At which pressure does the density of Li3Sb (P6_3/mmc) come to 3.39 g/cm³, within 0.02 g/cm³? The question was answered with MACE-MPA-0 calculations carried out in MACE 0.3.16. Runs are available at 0, 1.5, 3 and 4.5 GPa and at no other settings, which means the setting in question can only be one of these.

The initial run is made at 1.5 GPa and gives 3.15 g/cm³.

It is known that pressure raises the density. With the current value too low, this pointed the search toward 3 GPa, and the run there gave 3.28 g/cm³.

From a straight line through the last two runs, the target should be reached at about 4.3 GPa. The next run is therefore made at 4.5 GPa, the nearest setting available, and gives 3.39 g/cm³.

The result is within the tolerance of the target, which concludes the search.

Each run mentioned above appears in the table that follows, listed in the sequence in which it was made.

| pressure (GPa) | density (g/cm³) |
|---|---|
| 1.5 | 3.15 |
| 3 | 3.28 |
| 4.5 | 3.39 |